At which share of As replaced by N does the volume per atom of In4SbAs3 (Pmm2) reach 23.504 Å³, within 0.600 Å³? Calculations with PBE in GPAW answer this. Only the values 0, 33.3, 66.7 and 100 % can be sampled in the calculations.

At 0 %, the first run gives 31.070 Å³.

Run one used the outermost setting, and the value came out too high. The remaining settings are all on one side. The search moved to 66.7 %. This run gave 23.211 Å³.

This meets the target of 23.504 Å³ within the tolerance. The search ends.

The runs, interpolated, place an exact 23.504 Å³ at about 64.2 %.